# Density of SiGe7 (P3m1) versus biaxial strain in the (0001) plane: search for a target value

The aim is to find the biaxial strain in the (0001) plane at which the density of SiGe7 (P3m1) reaches 4.675 g/cm³, within 0.020 g/cm³. Calculations with PBE in CP2K are used. Results can be obtained for 0, +1, +2 and +3 %, but not for intermediate or other settings.

The run at +1 % comes first and gives 4.642 g/cm³. As the value is too low and stretching a crystal usually lowers its density, the next run uses 0 %. The result is 4.721 g/cm³. With the target of 4.675 g/cm³ falling between the results for the neighbouring settings 0 % and +1 %, and neither within tolerance, the search ends without a match. The best available setting is +1 %, giving 4.642 g/cm³. The target would be reached at about +0.6 % on a straight line between the two.